The aim here is to find the strain along [001] under uniaxial stress at which the band gap of FeS2 (Pnnm) equals 0.87 eV to within 0.01 eV. The calculations use PBE as implemented in GPAW. Calculations are available only at -0.8, 0, +0.8 and +1.6 %.

The first run, at −0.8 %, gives 0.84 eV. A value that is too low at the extreme setting of the range leaves only one direction open. The search continued with 0 % and obtained 0.87 eV. This meets the target 0.87 eV within the tolerance, and no further run is needed.